The question was at which biaxial strain in the (100) plane TiNbN2 (P4/mmm) would have a strain normal to the plane of −0.7 %, to within 0.1 %. Calculations with rev-vdW-DF2 in CP2K were used to answer it. We were able to run the calculations at -2, -1, +1 and +2 % and at no other settings.

A first run was made at +2 %. It gave −1.3 %.
At this point the value was too low. From physics, a crystal that is stretched in a plane usually gets thinner across it. Following this, −1 % was run next and gave 0.7 %.
A linear estimate based on the last two runs gave about +1.1 %. The run at the nearest available setting, +1 %, gave −0.7 %.
This was within the tolerance of the target, so the search ended.